Finding the biaxial strain in the (0001) plane that gives MgCdSeS (P3m1) a chosen volume per atom

The volume per atom of MgCdSeS (P3m1) should come to 27.23 Å³, within 0.03 Å³. The question is which biaxial strain in the (0001) plane achieves this. Runs with PBE in SIESTA are used to find out. Settings are fixed in advance. They are -0.75, 0, +0.75 and +1.5 %, and runs are possible at these only.

At 0 %, the first calculation gives 26.78 Å³. The value so far is too low. It is known that stretching a crystal usually gives it more volume. The next setting is therefore +0.75 %. It gives 26.99 Å³. A straight line through the last two runs reaches the target at about +1.61 %. The nearest available setting is +1.5 %. It gives 27.22 Å³. This is within the tolerance. The search ends.